The mean nearest-neighbour distance of AlInAs2 (P-4m2) should reach 2.5148 Å, within 0.0006 Å. The strain along [100] under uniaxial stress needed for this is found from PET-OMAD-S calculations in UPET. Calculations are available only at the following settings: -1.6, -0.8, 0, +0.8 and +1.6 %.

A first run is made at 0 %. It gives 2.5124 Å.

The value so far is too low. Since stretching a crystal usually moves its atoms apart, the next run uses +1.6 %, which gives 2.5163 Å.

By a linear estimate, the target lies at about +0.98 %. The next run uses the nearest available setting, +0.8 %, and gives 2.5144 Å.

With this value inside the tolerance, the search is complete after three runs.